The question addressed here is what share of Zn replaced by Cd gives Zn4SeS3 (Amm2) a mean nearest-neighbour distance of 2.391 Å, allowing a deviation of 0.010 Å. It is answered by calculations with r2SCAN in the unnamed code. Results can be obtained at 0, 25, 50, 75 and 100 %, but not at intermediate or further settings.

The first run, at 50 %, gives 2.415 Å. As the value exceeds the target and the direction is not yet known, the next run is placed at 25 %. It gives 2.389 Å. As this lies within the tolerance around the target value, 2.391 Å, the search stops here after two runs.